The search covers 9 crystals that contain zinc. For each candidate, VASP calculates the maximum zone-centre phonon frequency without LO shift with PBE+D3. The target is 166.38 cm⁻¹, with a tolerance of 10.00 cm⁻¹.

Each candidate has a mean nearest-neighbour distance from earlier calculations. These values are collected in the following table.

```
candidate,structure,mean nearest-neighbour distance (Å)
ZnHgTeSe,Pmm2,2.58
Mg3ZnO4,Cmmm,2.10
Mg3ZnSe4,Cmmm,2.69
Zn2PCl,P3m1,2.34
ZnCdO2,P3m1,2.04
Zn2TeS,P-4m2,2.44
Mg3ZnS4,Cmmm,2.57
Zn2AgAu,Heusler,2.73
Zn2CuAu,Heusler,2.65
```

The choice of candidates is guided by earlier results for crystals that contain zinc. In these, the maximum zone-centre phonon frequency without LO shift is mostly lower when the mean nearest-neighbour distance is larger. The first calculation is for ZnHgTeSe. The maximum zone-centre phonon frequency without LO shift is 184.45 cm⁻¹. The result lies above the target. The search moves to a larger mean nearest-neighbour distance. The next candidate is Zn2CuAu, with 2.65 Å. It yields 162.57 cm⁻¹. This crystal meets the tolerance. The search among candidates is complete.